At which biaxial strain in the (001) plane does MnFeNi6 (P4/mmm) reach a maximum atomic spin moment of 2.89 μB, within 0.01 μB? This is determined by calculations with LDA in FLEUR. Input structures: relaxed with PBEsol. No runs are provided outside the set -3.6, -2.4, -1.2 and 0 %.

Starting value: 2.85 μB at −2.4 %. Below target, direction unknown. Next run at −3.6 %: 2.82 μB. Fitting a straight line to the last two results puts the target near −0.8 %. The run at −1.2 %, the closest available setting, gives 2.88 μB. This value meets the target within the tolerance, and the search is finished after three runs.